For ZrHfTi2O8 (C222), the biaxial strain in the (001) plane is varied until the in-plane stress reaches 2.76 GPa, within 0.30 GPa. Each value comes from PBEsol in the unnamed code. Runs are only possible at the settings -1.5, -0.75, +0.75 and +1.5 %.

A first run at +0.75 % yields 1.40 GPa. More stretching needs more tensile stress. With the value so far too low, the search continues at +1.5 %, which yields 2.84 GPa. With this result inside the tolerance, the search is complete.